The mean nearest-neighbour distance of TiSnSe4 (P3m1) should come to 2.6131 Å, give or take 0.0010 Å. We vary the biaxial strain in the (0001) plane and compute the mean nearest-neighbour distance with LDA in CP2K. Calculations exist for -1, 0, +1 and +2 % and for no other settings.

The first run, at 0 %, gives 2.6056 Å.

The value so far is too low. Since stretching a crystal usually moves its atoms apart, the next setting is +1 %. It gives 2.6134 Å. The result meets the tolerance. We stop here.